### Screening crystals that contain nickel for a target mean nearest-neighbour distance

The aim was to identify, among 13 crystals that contain nickel, a crystal whose mean nearest-neighbour distance is 1.94 Å to within 0.02 Å, with each candidate calculated in turn by AM05 in VASP. The previously known mean atomic masses of the candidates are collected in the following table.

| candidate | structure | mean atomic mass (u) |
|---|---|---|
| Al6Ni2PtRh3 | P4mm | 65 |
| TaAlNiRu | P4mm | 92 |
| Al2Ni3Cu | P-6m2 | 49 |
| NiB | Cmcm | 35 |
| Al4Ni3Pt | Pm | 60 |
| NiSi | Pnma | 43 |
| Ni3Pt | Cu3Au type | 93 |
| CoNi2Pd | F-43m | 71 |
| ZnNiRu2 | P4/mmm | 82 |
| Ni2Si | P6_3/mmc | 48 |
| TiNiGe2 | Pmn2_1 | 63 |
| Ni2B | I4/mcm | 43 |
| NiAu | R-3m | 128 |

Among crystals that contain nickel, a higher mean atomic mass has mostly gone with a larger mean nearest-neighbour distance in earlier results, and the choice of candidates is guided by this. We began with TiNiGe2, whose mean nearest-neighbour distance comes out as 2.45 Å. Being too high, this led us to a candidate with a lower mean atomic mass, namely NiB (35 u), for which the calculation gives 1.94 Å. With this result, the search has found the crystal it was looking for, after two runs.